Our question is simple to state: what biaxial strain in the (11-20) plane brings the density of InSb (wurtzite) to 5.27 g/cm³, to within 0.01 g/cm³? Calculations with PBE in VASP 6.6.1 will tell us. Runs are available at 0, +1, +2 and +3 % and at no other settings.

The first run, at 0 %, gives 5.38 g/cm³.
The result is too high, and stretching a crystal usually lowers its density. Following that, we choose +2 % for the next run and obtain 5.24 g/cm³.
With the target between the runs at 0 % and +2 %, the natural next step is +1 %. There we obtain 5.31 g/cm³.
No setting reaches the target within the tolerance. The target of 5.27 g/cm³ lies between the results for the neighbouring settings +1 % and +2 %, but neither result is close enough. The closest is +2 %, with 5.24 g/cm³. A straight line between the two results reaches the target at about +1.6 %.